**Volume per atom of Nb3CN2 (P-6m2) as a function of biaxial strain in the (0001) plane**

For Nb3CN2 (P-6m2), the volume per atom depends on the biaxial strain in the (0001) plane. This search finds the biaxial strain in the (0001) plane that gives a volume per atom of 10.8 Å³, within 0.1 Å³. The calculations are done with PBE in VASP. The available settings are limited to -4.5, -3, -1.5 and 0 %.

The search starts at 0 %. The result is 11.1 Å³.

The value so far is too high. Since stretching a crystal usually gives it more volume, the next setting is taken from the side this points to. That setting is -3 %. It gives 10.6 Å³.

A straight line through the last two runs reaches the target at about -1.8 %. The nearest available setting is -1.5 %. The run at -1.5 % gives 10.8 Å³.

The result matches the target of 10.8 Å³ within the tolerance. No further runs are needed.